### Screening crystals of space group Pm for a target Young's modulus

The target is a Young's modulus of 335.5 GPa ± 9.0 GPa. Among 14 crystals of space group Pm, candidates are calculated one by one using MACE-MPA-0 (MACE). For each candidate, the mean nearest-neighbour distance is available from earlier calculations and is given in the table below.

```
candidate      mean nearest-neighbour distance (Å)
AlGa2BP3N                                   1.9901
ZrSi2GeO8                                   1.8494
Ta4NbW3C4                                   2.1514
ZnBe2CdO4                                   1.7683
CoPd3Si4                                    2.3684
CoPt5Si2Ge                                  2.4000
Al5InP4N2                                   2.1269
CoPdPt2Si2Ge2                               2.4021
NiCu4AgSn2                                  2.6603
AlGa7Sb2P6                                  2.4189
Ni3Ru5Si2Ge2                                2.4314
Ti5NiSiPbB                                  2.4547
Al4In4SbAs7                                 2.5372
ZrPd3Si2Ge2                                 2.5469
```

Earlier results for crystals of space group Pm show that a larger mean nearest-neighbour distance mostly accompanies a lower Young's modulus. This trend guides the choice of candidates. The search starts with Ni3Ru5Si2Ge2: 168.1 GPa. The last value lies below the target. Moving to a smaller mean nearest-neighbour distance, ZrSi2GeO8 (1.8494 Å) is calculated, and 341.7 GPa is obtained. This is the crystal that was sought, and the search ends.